Calculations with LDA in SIESTA 5.4.2 are used to search 10 crystals of four elements for a formation energy of -1.26 eV/atom, within 0.10 eV/atom. One candidate is calculated at a time. For each candidate, the volume per atom is already known from previous calculations and is listed below.

\begin{tabular}{lrr}
\hline
candidate & structure & volume per atom (Å³) \\
\hline
BaHfAl2O6 & P4/mmm & 10.066 \\
MgSnTeS & Pmn2\_1 & 25.616 \\
HfAl2PbO6 & P4/mmm & 9.817 \\
AlGaSbP & Pmm2 & 24.013 \\
Na2Nb3TeS6 & P-62m & 19.953 \\
NbW3Se5S3 & Pm & 19.115 \\
Al3SbAsP & P3m1 & 23.743 \\
Al6Ga2Te3Se5 & Pm & 26.307 \\
BaNaTi2O6 & P4/mmm & 11.739 \\
YScIn2N4 & Pmm2 & 12.462 \\
\hline
\end{tabular}

Earlier results for crystals of four elements show that those with a larger volume per atom mostly have a higher formation energy. This guides the choice of the next candidate.

The search begins with BaNaTi2O6. Its formation energy is calculated as -3.24 eV/atom. To raise the result, the next crystal has a larger volume per atom: AlGaSbP, at 24.013 Å³. Its calculation gives -0.25 eV/atom. A straight line through the last two results puts the target at a volume per atom of about 19.867 Å³. Of the remaining candidates, Na2Nb3TeS6 comes nearest (19.953 Å³), and it gives -1.36 eV/atom. This crystal matches the target of -1.26 eV/atom within the tolerance. The search ends after three runs.